**The biaxial strain in the (11-20) plane at which BaTiO3 (R3m) attains a chosen in-plane stress**

Here the question is at which biaxial strain in the (11-20) plane the in-plane stress of BaTiO3 (R3m) comes to -4.622 GPa (within 0.400 GPa). Calculations with PBEsol in the unnamed code provide the answer. Runs are available at -1.6, -0.8, +0.8 and +1.6 % and at no other settings.

A first run at +1.6 % returns 3.903 GPa. The value so far is too high. Since more stretching needs more tensile stress, the next run moved to -0.8 %, which gave -2.306 GPa. Following a straight line through the two most recent runs, we expect the target around -1.70 %. At -1.6 %, the nearest available setting, we obtain -4.869 GPa. The result falls within the tolerance, so this setting is the one we keep.